**Worked example: the pressure at which Ti8CN3 (C222) reaches a given lattice parameter a**

Worked exercise: using GFN1-xTB in tblite 0.8.0, determine the pressure for which the lattice parameter a of Ti8CN3 (C222) equals 5.834 Å to within 0.005 Å. The calculations can be carried out only at the following settings: 0, 4, 8 and 12 GPa.

Starting at 0 GPa, the result is 5.904 Å. Our value is too high at this stage. Since pressure usually shortens the lattice parameters, the next setting to try is 8 GPa, and it gives 5.837 Å. The target is reached at 8 GPa, where the value is 5.837 Å, after two runs.